The task is to find the pressure at which the lattice parameter a of Zn2Sn3O8 (C2/m) reaches 9.67 Å, within 0.01 Å. We answer it with PBE+D3(BJ) calculations in CP2K. Calculations are available only at 0, 1.5, 3 and 4.5 GPa, so the answer has to be chosen from among these settings.

The first run, at 0 GPa, gives 9.91 Å.

As the value we have is too high, we use the fact that pressure usually shortens the lattice parameters to decide where to go next. This points to 3 GPa, for which the calculation gives 9.75 Å.

The linear estimate from the last two runs is about 4.5 GPa, so the next run is at the nearest available setting, 4.5 GPa. It gives 9.67 Å.

This is within the tolerance, so the search ends here after three runs.